Picking a crystal from crystals that contain gallium by its bulk modulus

Among 9 crystals that contain gallium, I wanted one with a bulk modulus of 147.2 GPa, to within 6.0 GPa. The bulk modulus was calculated with SevenNet-0 in SevenNet 0.13.0 for one candidate at a time.

Earlier calculations already give the volume per atom for all candidates. Here they are:

| candidate | structure | volume per atom (Å³) |
|---|---|---|
| Sc3Ga2N5 | C2/m | 10.84 |
| Cr3GaN | Pm-3m | 11.21 |
| LaGa2BiO6 | P4/mmm | 11.96 |
| GaIn2As2P | P3m1 | 26.58 |
| Gd2GaAu2As | P-6m2 | 22.08 |
| GaIn3As2P2 | Fmm2 | 26.27 |
| Ti2AlGaO6 | R3 | 10.25 |
| AlGa2As3 | C222 | 23.69 |
| AlGa3In2As6 | P3m1 | 25.65 |

Earlier results for crystals that contain gallium show that those with a larger volume per atom mostly have a lower bulk modulus. I used this to guide the choice.

For AlGa3In2As6, the first one I calculated, the bulk modulus is 50.5 GPa.

To bring the value up I chose LaGa2BiO6 (P4/mmm), with a smaller volume per atom (11.96 Å³). It gives 174.1 GPa.

Above the target, so I went to a larger volume per atom. Gd2GaAu2As (22.08 Å³) gives 90.9 GPa.

After three runs, the search ends without a match. Going by the results so far and the rule I used to pick candidates, the crystal I am after should have a volume per atom between 11.96 Å³ and 22.08 Å³, but none of the untried candidates falls in that range. The closest I got was LaGa2BiO6 (P4/mmm), at 174.1 GPa.